The task is to find one of 12 crystals of space group P4/mmm that contain platinum whose elastic constant C44 is 54.03 GPa, within 2.00 GPa. The elastic constant C44 is obtained from calculations with EAM in LAMMPS 22 Jul 2025, made for a single candidate at a time. As a starting point, the following table lists the mean nearest-neighbour distance for each candidate, as known from earlier calculations.

| candidate | mean nearest-neighbour distance (Å) |
|---|---|
| FePd6Pt | 2.7106 |
| Fe2Co2NiPt | 2.4455 |
| CoCu9Pt2 | 2.5350 |
| Fe3Co4Pt | 2.4326 |
| FeNiPt2 | 2.6017 |
| Co9PdPt2 | 2.5575 |
| Co7Pd6Pt | 2.6322 |
| FeAuPt2 | 2.7234 |
| Al6CuPt | 2.7620 |
| CoPt | 2.6152 |
| Fe2Ni5Pt | 2.4995 |
| CuPt2W | 2.6926 |

Earlier results for crystals of space group P4/mmm that contain platinum show that those with a larger mean nearest-neighbour distance mostly have a lower elastic constant C44. This guides the choice among the candidates. The first candidate is Fe2Ni5Pt, whose elastic constant C44 comes out as 107.74 GPa. The value is above the target, and the next candidate is therefore Al6CuPt, whose mean nearest-neighbour distance of 2.7620 Å is larger. Its result is 53.52 GPa. This meets the target 54.03 GPa within the tolerance, and the search among the crystals concludes after two runs.